The aim is to identify, among 13 crystals that contain cobalt, one with a formation energy of −1.18 eV/atom within 0.03 eV/atom, and to this end the candidates are calculated one at a time with PBEsol in VASP.

Previous calculations supply the mean nearest-neighbour distance of all candidates considered here, which are listed in the following table.

| candidate | mean nearest-neighbour distance (Å) |
|---|---|
| Fe3CoNi4 (Pm) | 2.436 |
| Co4PdPt2Ru (P2/m) | 2.582 |
| Al2CoIr (Pmma) | 2.497 |
| CoNi2Ag3 (Cm) | 2.498 |
| CoPd2Si6 (I4/mmm) | 2.389 |
| CoNi2Pt (Pmm2) | 2.495 |
| CoNi2Pt (R-3m) | 2.468 |
| TaNbCo4 (Pmma) | 2.474 |
| Co2GeO4 (spinel) | 1.864 |
| AlCo (CsCl type) | 2.445 |
| Mn3Ga2Co6Si (P-3m1) | 2.393 |
| MnCoPd2 (Pmmm) | 2.628 |
| Co3Pd2 (I4/mmm) | 2.517 |

For crystals that contain cobalt, earlier results indicate that a larger mean nearest-neighbour distance mostly comes with a higher formation energy. This relation is used to direct the search.

The first candidate is CoNi2Ag3, and its formation energy is calculated to be 0.39 eV/atom. With the value too high, the next choice is Co2GeO4, which has a smaller mean nearest-neighbour distance of 1.864 Å and gives −1.17 eV/atom. It follows that this is the crystal being looked for, found after two runs.